Calculations with PBE0@PBE in GPAW are used to search 9 crystals that contain nitrogen. The target is a band gap of 5.390 eV, with a tolerance of 0.100 eV. One candidate is calculated at a time. The geometries were not relaxed with the same method. They had been relaxed with PBE in advance.

Each candidate is listed with its mean atomic mass, which is known beforehand.

```
candidate         mean atomic mass (u)
AlGaB2N4 (P3m1)                     22
InAlN2 (Cm)                         42
Si3N4 (Fd-3m)                       20
MgSiN2 (P3m1)                       20
Si3N4 (I-43d)                       20
ZrSi2N4 (P2_1/m)                    29
LuSbN2F2 (P-4m2)                    60
GaAl3N4 (Pm)                        26
Al2In3BN6 (P31m)                    41
```

Earlier results suggest a rule that holds for crystals that contain nitrogen. Where the mean atomic mass is higher, the band gap is mostly smaller. We follow this rule in choosing candidates. A first calculation, for AlGaB2N4, gives a band gap of 5.581 eV. The result lies above the target. We therefore turn to a crystal with a higher mean atomic mass: ZrSi2N4, at 29 u. Its value is 3.993 eV. The value is too low. A lower mean atomic mass is called for, so GaAl3N4 comes next (26 u). The result is 5.366 eV. The result matches the target of 5.390 eV. This crystal is the one sought.